Among 11 crystals of two elements, one was sought with a mean nearest-neighbour distance of 1.640 Å, within 0.040 Å. The WC calculations, run in SIESTA 5.4.2, took one candidate at a time. Each candidate's mean atomic mass was already available and is listed below.

| candidate | mean atomic mass (u) |
|---|---|
| TaAs (I4_1md) | 127.9 |
| Si3Sn (P-4m2) | 50.7 |
| MgO (R-3m) | 20.2 |
| Li2Cl3 (R-3c) | 24.0 |
| Al3Ag (P-6m2) | 47.2 |
| SrSi2 (CdI2 type) | 47.9 |
| Sr3La4 (Cm) | 116.9 |
| SiO2 (C2) | 20.0 |
| NbC (rock salt) | 52.5 |
| GaIn3 (Cmmm) | 103.5 |
| ZrP2 (P6/mmm) | 51.1 |

Earlier results for crystals of two elements showed that those with a higher mean atomic mass mostly had a larger mean nearest-neighbour distance, and this guided the choice.

First came GaIn3, and its mean nearest-neighbour distance turned out to be 3.067 Å. That was too high, so the next candidate had a lower mean atomic mass: SiO2, with 20.0 u. It gave 1.632 Å. With that result, the search had found its crystal after two runs.